Target mean nearest-neighbour distance: a search through crystals of three elements

Aim of this series: pick out, from 9 crystals of three elements, a crystal with a mean nearest-neighbour distance of 1.780 Å within 0.030 Å, calculating one candidate at a time with r2SCAN in VASP. Candidates, with their mean atomic mass already known:

| candidate | mean atomic mass (u) |
|---|---|
| PbSb2O6 (R-3m) | 61 |
| Nd2CuO4 (I4/mmm) | 59 |
| HgBi2O6 (P4_2/mnm) | 79 |
| CdSnSe2 (R3m) | 97 |
| Al2Cu5Rh (R-3m) | 59 |
| Ga7InN8 (Cmmm) | 45 |
| TaAlRu2 (Heusler) | 103 |
| Al3NiCu2 (Fmm2) | 44 |
| YAsO4 (I4_1/amd) | 38 |

The next candidate was chosen using earlier results for crystals of three elements, in which a higher mean atomic mass mostly came with a larger mean nearest-neighbour distance.

1. Started with Ga7InN8, which gave 2.081 Å.
2. Since the value was too high, the next candidate needed a lower mean atomic mass. YAsO4, at 38 u, was run and gave 1.796 Å.

Its result lay within the tolerance, so this was the crystal looked for. The search ended after two runs.